Goal: find the strain along [1-100] under uniaxial stress at which YSc2N3 (P-3m1) has a volume per atom of 12.520 Å³, give or take 0.010 Å³. Method: PBE in VASP. Calculations were possible at -1.6, -0.8, 0, +0.8 and +1.6 %, and at no other settings.

First run at 0 %: 12.583 Å³. The value so far is too high. Since stretching a crystal usually gives it more volume, the next run goes to -1.6 %, which gives 12.464 Å³. A linear estimate gives about -0.85 %. The closest available setting is -0.8 %, with 12.523 Å³. This one is inside the tolerance, and the search ends with three runs.